Runs with PBE in VASP are used to find the share of Cl replaced by Br at which Sn2SbCl (R-3m) has a mean nearest-neighbour distance of 3.1112 Å, to within 0.0020 Å. Calculations are available only at the following settings: 0, 25, 50, 75 and 100 %.

The first setting tried is 75 %, and the value there is 3.1227 Å. This is too high, and one run does not show which way to move, so a second run is made at 50 %. It gives 3.1120 Å. This value is acceptable, being within the tolerance, and the search concludes with two runs in all.